This search goes through 11 crystals of space group P2/m that contain oxygen one at a time, calculating the mean nearest-neighbour distance with SevenNet-l3i5 in SevenNet 0.13.0, until one reaches 2.312 Å within 0.008 Å. Below, for each candidate, is its mean atomic mass, which is known beforehand.

| candidate | mean atomic mass (u) |
|---|---|
| Hf2TiNbO8 | 52.15 |
| AlGaAg2O4 | 47.06 |
| Zn4GaCuO6 | 40.90 |
| ZrSi3O8 | 25.29 |
| HfSiSn2O8 | 47.67 |
| HfSi3O8 | 32.56 |
| TiTa2RuO8 | 53.24 |
| InAgSO | 67.69 |
| HfTi3O8 | 37.51 |
| Hf2TiMoO8 | 52.40 |
| TiSi3O8 | 21.68 |

As a guide: in earlier results for crystals of space group P2/m that contain oxygen, a higher mean atomic mass usually came with a larger mean nearest-neighbour distance.

Starting with ZrSi3O8: 1.831 Å. Too low. Moving to a higher mean atomic mass, we try InAgSO (67.69 u), which gives 2.317 Å. This is the crystal we were looking for, so the search stops here.